Goal: a mean nearest-neighbour distance of 2.62 Å for Al2GaInSe6 (R3), within 0.01 Å, by adjusting the biaxial strain in the (0001) plane. All runs use PBE in VASP 6.6.1. Runs are possible at -1.2, 0, +1.2 and +2.4 %, and at no settings outside this list.

My first run is at 0 % and gives 2.58 Å. The value so far is too low. Since stretching a crystal usually moves its atoms apart, I moved to +2.4 %, which gave 2.62 Å. That is within the tolerance, so the search stops here.